Which of 14 crystals of three elements has a band gap of 8.007 eV, within 0.100 eV? We answer this by calculating the band gap of one candidate after another with r2SCAN+D4 in the unnamed plane-wave code. Prior to these calculations, the structures were relaxed with r2SCAN. The table below gives the known mean atomic mass for every candidate.

\begin{tabular}{lrr}
\hline
candidate & structure & mean atomic mass (u) \\
\hline
Al5As4P & Cm & 47 \\
In5As4P & Cm & 90 \\
AlAgO2 & R-3m & 42 \\
Ba2Cu2O3 & C2/m & 64 \\
ZnCd2Se3 & Cc & 88 \\
MgZn4O5 & C2/m & 37 \\
Mg5Zn2O7 & C2/m & 26 \\
ZnCuO2 & P3m1 & 40 \\
NaMgF3 & Pnma & 21 \\
MgSiP2 & I-42d & 29 \\
ZnCd2S3 & C2 & 64 \\
GaInO3 & C2/m & 47 \\
In7Sb4As3 & Cm & 108 \\
SrCu3O4 & Cmmm & 43 \\
\hline
\end{tabular}

The choice of candidates follows a trend from earlier results for crystals of three elements: a higher mean atomic mass mostly comes with a smaller band gap.

The calculation begins with ZnCuO2 and yields 0.000 eV.

Since the result falls short of the target, the next candidate has a lower mean atomic mass. This is NaMgF3 (21 u), which gives 8.040 eV.

This crystal is therefore the one sought, found after two runs.